## Searching crystals that contain aluminium for a chosen band gap

This search goes through 13 crystals that contain aluminium to find one whose band gap is 1.4 eV, within 0.2 eV. Candidates are run one at a time with SOGGA11 in VASP 6.6.1.

For each candidate, the formation energy is already available from earlier calculations. The values are as follows.

| candidate | formation energy (eV/atom) |
|---|---|
| BaAl2O4 (P6_322) | -2.7430 |
| ScAlN2 (P4/nmm) | -1.4619 |
| CaAlBiO (P6_3mc) | -1.4081 |
| Al2WMo5 (P-4m2) | -0.2353 |
| VAl2Mo5 (P-4m2) | -0.2767 |
| Mg2AlAgS4 (Aem2) | -0.9724 |
| Al2RuMo5 (P-4m2) | -0.2520 |
| CaAlAsO (P6_3mc) | -1.7732 |
| BaAlGaO4 (P6_3) | -2.2935 |
| Al2Mo3 (P4/mbm) | 0.0380 |
| CaAlSbO (P6_3mc) | -1.5180 |
| Ba2Al3GaO8 (P3) | -2.5173 |
| CaAlPO (P6_3mc) | -1.8355 |

Earlier results for crystals that contain aluminium show that those with a higher formation energy mostly have a smaller band gap. This guides which candidate to try next. We start with CaAlAsO, which gives 2.0 eV. Since the value is too high, we pick ScAlN2, whose formation energy is higher at -1.4619 eV/atom. The calculation gives 0.4 eV. Drawing a straight line through the last two results, we expect the target near a formation energy of -1.6565 eV/atom. The closest remaining candidate is CaAlSbO at -1.5180 eV/atom, which gives 1.3 eV. Its result is within the tolerance, so the search stops here with this crystal as the answer.